On the pressure required for a target lattice parameter a in HfSnO3 (cubic perovskite)

Calculations with PBE in GPAW serve to establish the pressure at which HfSnO3 (cubic perovskite) attains a lattice parameter a of 4.1562 Å, within 0.0040 Å. The available runs are restricted to the settings 0, 3, 6 and 12 GPa.

A first calculation at 3 GPa gives 4.1309 Å. It is known that pressure usually shortens the lattice parameters. With the present value too low, the appropriate next setting is 0 GPa, and it gives 4.1548 Å. The result agrees with the target of 4.1562 Å within the tolerance, so no further run is needed.